## Screening crystals that contain aluminium by band gap

The task: among 12 crystals that contain aluminium, find one with a band gap of 3.868 eV, within 0.200 eV. Each candidate is calculated in turn with HSE06@PBE in GPAW 26.7.0. Structure relaxation was done separately, with PBEsol. We already have the mean atomic mass for all candidates:

| candidate | structure | mean atomic mass (u) |
|---|---|---|
| CaZrAl2O6 | P4/mmm | 28 |
| AlGa3Sb2As2 | Pmm2 | 79 |
| Al3InB2P6 | Cm | 34 |
| YAlN2 | I4_1/amd | 36 |
| Al5In3P8 | Cm | 45 |
| Y3AlN4 | Cmmm | 44 |
| Al2In2AsP3 | Pm | 56 |
| AlB3N4 | P-43m | 14 |
| Al3BP4 | P-43m | 27 |
| Al5BN6 | R3 | 19 |
| Al3GaP4 | P-43m | 34 |
| AlAg2F5 | P4/mmm | 42 |

We can use a trend here. Earlier results for crystals that contain aluminium show that the band gap is mostly smaller where the mean atomic mass is higher. This points to the next candidate.

For AlGa3Sb2As2, the first candidate, the calculation gives 0.730 eV.

Too low. We move to a lower mean atomic mass and pick Y3AlN4 (44 u). The result is 1.555 eV.

This falls short. A lower mean atomic mass should help, so Al5BN6 is tried. Its mean atomic mass is 19 u, its result 5.780 eV.

A straight line through the last two results puts the target at a mean atomic mass of about 30 u. Of those left, CaZrAl2O6 comes nearest, at 28 u. It gives 3.683 eV.

Close enough. This is the crystal with a result near 3.868 eV, and no more candidates are needed.